This search runs through 12 crystals of space group I-4m2 to find a bulk modulus of 108 GPa, allowing 3 GPa. Calculations with MACE-MPA-0 in MACE are done for one crystal at a time.

For each candidate, the mean nearest-neighbour distance is already available from previous calculations.

```
candidate   mean nearest-neighbour distance (Å)
ZrHfGe2O8                                  1.83
In5As4P                                    2.66
Ga5As4P                                    2.46
Al5As4P                                    2.45
In3AsP2                                    2.61
Ga2CuPS2                                   2.34
Al5SbAs2P2                                 2.44
TiTaO4                                     2.01
Mg2Cu3O5                                   1.98
HfSi4Ge2C3                                 2.04
CdHg4S5                                    2.59
CeCuAgGe2                                  2.67
```

For crystals of space group I-4m2, earlier results indicate that the bulk modulus is mostly lower where the mean nearest-neighbour distance is larger. This serves as a guide. The calculation for Mg2Cu3O5, the first candidate, yields 116 GPa. Since the value is too high, the search moves to a larger mean nearest-neighbour distance. HfSi4Ge2C3, with 2.04 Å, gives 109 GPa. This crystal fulfils the condition. The search ends after two runs.